Suppose we need a minimum direct gap of 1.664 eV, within 0.100 eV, and have 9 crystals of two elements to choose from. Using MS-B86bl in VASP, we calculate the minimum direct gap of one candidate after another.

We start from the formation energy values of the candidates, which come from earlier calculations:

| candidate | formation energy (eV/atom) |
|---|---|
| SiC (P3m1) | -0.28 |
| CdBr2 (fluorite) | -0.49 |
| BaBr2 (fluorite) | -2.32 |
| GaP (zinc blende) | -0.41 |
| SrS3 (Aea2) | -1.02 |
| SiGe (P3m1) | 0.03 |
| SiSn (P3m1) | 0.19 |
| GaP (wurtzite) | -0.40 |
| CaBr2 (fluorite) | -1.99 |

We can use a trend from earlier results: in crystals of two elements, a higher formation energy usually comes with a smaller minimum direct gap.

Starting with SiSn, we get a minimum direct gap of 0.630 eV. The result is below the target, so we move to a lower formation energy. The crystal GaP (wurtzite), at -0.40 eV/atom, gives 1.646 eV. This is the crystal we were looking for.